Among 9 crystals that contain titanium, we search for one with a density of 12.3 g/cm³ within 0.3 g/cm³. Candidates are computed one by one using LDA in GPAW 26.7.0.

Each candidate's mean atomic mass, available beforehand, is tabulated below.

| candidate | structure | mean atomic mass (u) |
|---|---|---|
| Hf3TiN4 | P4/mmm | 80 |
| TiAu4 | I4/m | 167 |
| TiCoP | half-Heusler | 46 |
| TiSnPb2O6 | Fm-3m | 68 |
| La2ScTiO6 | P4/mmm | 47 |
| Ti2InAg | P4mm | 80 |
| Ba2ZrTiO6 | P4mm | 51 |
| ZrTiN2 | R-3m | 42 |
| Sr2TiMnO6 | Fm-3m | 37 |

Guided by earlier results for crystals that contain titanium, in which a higher mean atomic mass mostly accompanies a higher density, the search picks candidates accordingly.

1. First in line is La2ScTiO6, with a density of 6.4 g/cm³.
2. Since the value is too low, Hf3TiN4 is tried next, having a higher mean atomic mass of 80 u. It yields 12.4 g/cm³.

With a result of 12.4 g/cm³, Hf3TiN4 reaches the target of 12.3 g/cm³ in two runs.